## WMoO6 (Imma): strain along [010] under uniaxial stress for a specified volume per atom

Task: find the strain along [010] under uniaxial stress at which the volume per atom of WMoO6 (Imma) reaches 14.651 Å³, within 0.006 Å³. Calculations with MACE-MPA-0 in MACE answer this. The available settings are limited to 0, +0.5, +1 and +1.5 %. No other values can be run.

Starting at 0 % gives 14.565 Å³.

The current value is too low, and stretching a crystal usually gives it more volume. The search therefore moves to +1 %. The result there is 14.649 Å³. With this result inside the tolerance, the search ends. It took two runs.